Results of the band gap search over crystals that contain tantalum

Which of the 12 crystals that contain tantalum has a band gap of 5.3 eV, give or take 0.2 eV? I checked one candidate at a time with HSEsol calculations in VASP. These calculations start from structures that had already been relaxed with PBE. Here are the known values of the mean atomic mass for all the candidates.

| candidate | structure | mean atomic mass (u) |
|---|---|---|
| TaNbTe8 | P422 | 129 |
| Ta3VO8 | P2/m | 60 |
| ScTaPb2S6 | C2/m | 83 |
| Sr2ScTaO6 | Pmm2 | 50 |
| KLaTaInO6 | P4mm | 57 |
| TaNb2VO10 | Pm | 41 |
| La2ScTaO7 | Cmmm | 56 |
| Li2TaNbO6 | C2 | 38 |
| TaVO5 | Pm | 45 |
| TaNbSe5 | Imma | 96 |
| Ba2TaRuO6 | P4/mmm | 65 |
| TaPb2BiO6 | Fm-3m | 90 |

Earlier results for crystals that contain tantalum show that those with a higher mean atomic mass mostly have a smaller band gap, so I used that to guide the choice.

First up was Sr2ScTaO6, with a result of 2.7 eV. That is too low, so the next candidate needed a lower mean atomic mass: Li2TaNbO6, with 38 u. It gave 5.3 eV. Since this is within the tolerance, this crystal is the answer, found after two runs.